Which of 11 crystals of 5 elements has a Debye temperature of 218.6 K, within 10.0 K? Calculations with MACE-MPA-0 in MACE 0.3.16, one candidate at a time, can find out. The table below lists the mean atomic mass of each candidate, known beforehand.

| candidate | structure | mean atomic mass (u) |
|---|---|---|
| NaLiZrMoO6 | R3 | 31 |
| Mg2CdHgTe3S | Pmm2 | 97 |
| SnPbBi2Cl2O4 | Amm2 | 88 |
| MgZnCd2Se2S2 | P3m1 | 67 |
| AlIn3SbAsP2 | Cm | 79 |
| Y2Ti4AgAuO12 | Pm | 43 |
| Ga2In2SbAs2P | Pm | 84 |
| LaYTaNbO8 | P2 | 52 |
| BaSr2Ti2SnO9 | P3m1 | 45 |
| Al2In4B2Sb3As5 | Amm2 | 80 |
| Cs4Na3LiSi2O8 | P1 | 44 |

Guided by earlier results for crystals of 5 elements, the search relies on the finding that those with a higher mean atomic mass mostly show a lower Debye temperature. Starting with SnPbBi2Cl2O4, the calculation gives 183.1 K. Below the target, then. Next in line is Al2In4B2Sb3As5, chosen for its lower mean atomic mass of 80 u, and it gives 220.0 K. This crystal fits, and the search ends here.